## Tuning the mean nearest-neighbour distance of Ag (fcc) by pressure

For Ag (fcc), the mean nearest-neighbour distance should reach 2.850 Å, give or take 0.003 Å. The setting varied is the pressure, and each run uses EAM in LAMMPS 22 Jul 2025. Runs are available only at the following settings: 0, 2.5, 5 and 7.5 GPa.

The first calculation is done at 0 GPa and comes out at 2.892 Å.
So far the result is too high. It is known that pressure usually brings the atoms closer together, which points the search toward 2.5 GPa. That run gives 2.870 Å.
A linear estimate based on the last two runs suggests 4.8 GPa. Since 5 GPa is the nearest setting available, that is where the next run goes. It gives 2.851 Å.
The result lies within the tolerance, and the search is finished.